One candidate at a time, PBE calculations in VASP give the maximum zone-centre phonon frequency without LO shift of 12 crystals of space group P2_1/c until one reaches 843 cm⁻¹, within 30 cm⁻¹.

Candidates with their known mean atomic mass:

```
candidate  mean atomic mass (u)
SrMgTe4                  103.72
TaPO                      75.97
RuSb4                    117.62
SiGeO4                    27.45
YTaO4                     55.64
GeSnO4                    42.56
AgO                       61.93
HfO2                      70.16
FeTeS                     71.83
Y2ZrCdO6                  47.74
WMoC                      97.27
CaMgTe4                   95.80
```

The choice rests on earlier results for crystals of space group P2_1/c. There, the maximum zone-centre phonon frequency without LO shift is mostly lower where the mean atomic mass is higher. A first run on SrMgTe4 returns a maximum zone-centre phonon frequency without LO shift of 208 cm⁻¹. Below target, so GeSnO4 is chosen for its lower mean atomic mass of 42.56 u. It yields 740 cm⁻¹. Joining the last two results by a straight line points to a mean atomic mass of roughly 30.72 u. SiGeO4 lies nearest with 27.45 u and yields 845 cm⁻¹. This is the crystal that was looked for.